### Candidates among crystals that contain sulfur with a prescribed maximum zone-centre phonon frequency without LO shift

Among 14 crystals that contain sulfur, one with a maximum zone-centre phonon frequency without LO shift of 368 cm⁻¹, within 8 cm⁻¹, was searched for by calculating candidates one by one with SevenNet-0+D3(BJ) in SevenNet 0.13.0.

As a starting point, the following table gives the mean nearest-neighbour distance of each candidate from earlier calculations.

```
candidate           mean nearest-neighbour distance (Å)
WMoS4 (P-6m2)                                     2.406
Al2CdS4 (spinel)                                  2.435
Ru2SnSeS2 (Pc)                                    2.360
Mo2TeS3 (Imm2)                                    2.451
Bi3SbTe4S2 (Cm)                                   2.920
BiSbS2I2 (Pmn2_1)                                 2.777
Ga6In2Se5S3 (P3m1)                                2.469
Sb2SeSI2 (Pmn2_1)                                 2.770
HfTiS4 (P2/m)                                     2.450
Mo2TeSeS2 (Pm)                                    2.473
HfPtS4 (P2/m)                                     2.429
ZrHfSn2S8 (Pm)                                    2.558
InSbTe2S (R3m)                                    2.858
Zn5Pb2Te6S (R3m)                                  2.665
```

Among crystals that contain sulfur, a larger mean nearest-neighbour distance has mostly gone with a lower maximum zone-centre phonon frequency without LO shift in earlier results. The search was guided by this relation. With HfTiS4 as the first candidate, the maximum zone-centre phonon frequency without LO shift is 339 cm⁻¹. The result falls short of the target. Moving to a smaller mean nearest-neighbour distance, we calculated Ru2SnSeS2 (2.360 Å) and obtained 374 cm⁻¹. Since its value matches the target of 368 cm⁻¹ within the tolerance, this crystal is the one that was looked for.